Among 12 aluminium-doped crystals, which one has a maximum gap near the Fermi level equal to 2.17 eV, to within 0.07 eV? We answer this by calculating the maximum gap near the Fermi level of candidates in turn, using r2SCAN in VASP. The table below gives the distance to the site's neighbours of each candidate, taken from earlier calculations.

\begin{tabular}{lrrr}
\hline
candidate & crystal structure & defect & mean distance to neighbours (Å) \\
\hline
Si3N4 & I-43d & Al-doped, cell of 28 atoms & 1.85 \\
Ge3Sn3N8 & C2 & Al-doped, cell of 28 atoms & 1.87 \\
Mg2Ge & antifluorite & Al-doped, cell of 48 atoms & 2.66 \\
SiGe & Cm & Al-doped, cell of 36 atoms & 2.44 \\
ZnO & rock salt & Al-doped, cell of 32 atoms & 1.96 \\
Si10GeSn & Cm & Al-doped, cell of 36 atoms & 2.43 \\
GeC & R3m & Al-doped, cell of 30 atoms & 2.00 \\
ZnHgSeS & P3m1 & Al-doped, cell of 36 atoms & 2.40 \\
Si5Ge & Cmc2\_1 & Al-doped, cell of 36 atoms & 2.46 \\
Si13Ge3 & Cm & Al-doped, cell of 32 atoms & 2.43 \\
Si3Sn & P-4m2 & Al-doped, cell of 32 atoms & 2.44 \\
Ga2InN3 & P6\_3mc & Al-doped, cell of 36 atoms & 1.93 \\
\hline
\end{tabular}

Among aluminium-doped crystals, a larger distance to the site's neighbours has mostly gone with a smaller maximum gap near the Fermi level in earlier results, and this guides which candidate to try.

Starting with Al-doped Si3N4, the calculation gives 4.57 eV.

The result is above the target. The next candidate should have a larger distance to the site's neighbours, and Al-doped Si10GeSn, at 2.43 Å, gives 0.34 eV.

That is too low, so we turn to a crystal with a smaller distance to the site's neighbours: Al-doped GeC, whose distance to the site's neighbours is 2.00 Å. It gives 2.21 eV.

This is the crystal we were looking for, so the search ends here.